For NiO2 (CdI2 type), we vary the strain along [0001] under uniaxial stress and calculate the band gap with HSE06+D3 in VASP until it meets 2.76 eV, within 0.01 eV. The available runs cover -3, -1.5, 0, +1.5 and +3 % and no other settings.

We start at 0 % and obtain 2.66 eV. Too low, and with only one run the right direction is unclear, so we probe -3 %, which returns 2.55 eV. A straight line through the two latest results meets the target near +2.7 %, so the next run uses +3 % and returns 2.76 eV. The result matches the target of 2.76 eV within the tolerance, and the search stops after three runs.